At which share of N replaced by As does the density of GaInN2 (P-4m2) reach 6.49 g/cm³, within 0.05 g/cm³? Calculations with PBEsol in VASP 6.6.1 answer this. Runs are possible only at 0, 25, 50, 75 and 100 %.

Run 1 at 0 %: 6.63 g/cm³. The first run used an end of the available range and gave a value above the target. Only settings on one side remain, so 25 % is run next. It gives 6.40 g/cm³. The search ends without a match: the results for 0 % and 25 %, adjacent settings, lie on either side of 6.49 g/cm³, yet both miss the tolerance. 25 % comes closest, giving 6.40 g/cm³. Interpolating linearly between them gives about 15 %.